My target is an effective hole mass of 3.44 mₑ for Al3GaO6 (Cm), with a tolerance of 0.03 mₑ. I vary the strain along [001] under uniaxial stress and calculate each setting with PBE in GPAW. All structures were relaxed beforehand with PBEsol, and I kept them fixed for the calculations reported here. My runs are restricted to -0.8, 0, +0.8 and +1.6 %.

I started at −0.8 %, which gives 3.82 mₑ.

Since the first value, taken at one end of the available settings, was too high, the remaining candidates all lie on a single side. Next comes +0.8 %, and it gives 3.37 mₑ.

With the target bracketed by −0.8 % and +0.8 %, I chose 0 % between them. The result is 3.45 mₑ.

With that, the target of 3.44 mₑ is met within the tolerance, after three runs in total.

From interpolation between the runs, I put the exact point for 3.44 mₑ at about +0.100 %.

Below is the full list of my runs up to this point, given in the order I ran them.

```
strain (%),hole mass (mₑ)
-0.8,3.82
0.8,3.37
0,3.45
```